The aim is to find the share of In replaced by Al at which the mean nearest-neighbour distance of GaInO3 (P6_3/mmc) reaches 2.00 Å, to within 0.01 Å. Calculations with PBE in VASP are used for this. Runs can be performed only at 0, 25, 50, 75 and 100 %.

At 75 %, the first result is 1.97 Å. The result falls short of the target. To find the direction, a second run is made at 50 %, which gives 1.98 Å.

The last step helped but did not reach the target. The next run, at 25 %, gives 2.00 Å. That meets the target of 2.00 Å within the tolerance, and the search stops after three runs.